### Selecting one of the crystals of three elements by its density

Goal: a density of 6.0 g/cm³, within 0.1 g/cm³. Candidates: 13 crystals of three elements. Method: r2SCAN+D3(BJ) in the unnamed plane-wave code, one candidate per run.

The table below gives the mean atomic mass of all candidates. These values are known beforehand.

| candidate | mean atomic mass (u) |
|---|---|
| AlIn3Se4 (P1) | 85.92 |
| Ga3Sb2P (Imm2) | 80.61 |
| Sb4TeSe5 (Cm) | 100.95 |
| Y3AlN4 (Pm) | 43.72 |
| Bi3SbTe6 (Cm) | 151.43 |
| InAuF4 (Cmmm) | 64.63 |
| Au5HBr4 (I4/mmm) | 130.55 |
| CdHgCl4 (C2/m) | 75.80 |
| TiSiO4 (Cmmm) | 23.32 |
| LiMgBi (half-Heusler) | 80.08 |
| Hg6Se5S (R3) | 135.87 |
| CeSO (half-Heusler) | 62.73 |
| KNbO3 (R-3) | 36.00 |

Earlier results for crystals of three elements show that a higher mean atomic mass mostly goes with a higher density. This guides the choice.

First candidate: CeSO. Result: 5.6 g/cm³. This is too low. So the next crystal should have a higher mean atomic mass. We take CdHgCl4, with mean atomic mass 75.80 u. It gives 5.0 g/cm³. CdHgCl4 breaks the rule of thumb. Its result moved away from the target. Clearly mean atomic mass is not the only factor. We go on. Since the result is too low, we choose a crystal with a higher mean atomic mass. This is Sb4TeSe5, at 100.95 u. Its result is 6.0 g/cm³. This is the crystal we wanted. It took three runs.